Using PBEsol in VASP 6.6.1, we search for the biaxial strain in the (100) plane at which the density of Mg2MnSe3 (Immm) equals 4.763 g/cm³ within 0.009 g/cm³. In this exercise, calculations are limited to -1, 0, +1 and +2 %.

At −1 %, the first calculation gives 4.831 g/cm³. At this point the result is too high, and stretching a crystal usually lowers its density. The search therefore continues with +1 %, which yields 4.705 g/cm³. A straight line through the last two runs reaches the target at about +0.1 %. The nearest available setting is 0 %, which gives 4.768 g/cm³. This is within the tolerance, so the search ends here.